We look for the biaxial strain in the (0001) plane that gives Zn2SeS (P3m1) a density of 4.49 g/cm³, within 0.01 g/cm³. Each run is a PET-OMat-S calculation in UPET. Runs were possible at a fixed set of settings only. These were 0, +1.5, +3 and +4.5 %.

The search begins at 0 %, with a result of 4.59 g/cm³. The current value is too high. Here the physics helps, since stretching a crystal usually lowers its density. The next setting is therefore +3 %. It gives 4.40 g/cm³. A straight line through the last two runs hits the target at about +1.6 %. The nearest available setting is +1.5 %. It gives 4.49 g/cm³. The value is within the tolerance. No further runs are needed.